**Locating a crystal with a chosen mean nearest-neighbour distance among crystals that contain aluminium**

We searched 11 crystals that contain aluminium for a mean nearest-neighbour distance of 2.650 Å (within 0.030 Å). The mean nearest-neighbour distance of each candidate was computed in turn with optB88-vdW in SIESTA 5.4.2.

The mean atomic mass is already known for every candidate and is listed below.

\begin{tabular}{lrr}
\hline
candidate & structure & mean atomic mass (u) \\
\hline
Al2CuRu3 & P-3m1 & 70.12 \\
AlIn4P5 & R3m & 64.11 \\
AlB5N6 & P31m & 13.76 \\
NbAl2Ru3 & P-3m1 & 75.01 \\
ScAl3 & Cu3Au type & 31.48 \\
Al2InAs3 & P3m1 & 65.59 \\
Al4As3P & Amm2 & 45.46 \\
TiAl2Ru3 & P-3m1 & 67.51 \\
AlPt5P & P4/mmm & 147.62 \\
Al4Ni3Cu & P4/mmm & 43.44 \\
ScAlO3 & R32 & 23.99 \\
\hline
\end{tabular}

In earlier results for crystals that contain aluminium, candidates with a higher mean atomic mass mostly also had a larger mean nearest-neighbour distance, so we let the mean atomic mass steer the search.

The search starts with ScAlO3, which gives 1.973 Å.

The value lies below the target, so we move to NbAl2Ru3, whose higher mean atomic mass of 75.01 u should help. It gives 2.633 Å.

This is close enough to 2.650 Å to satisfy the tolerance, and we take this crystal as the result.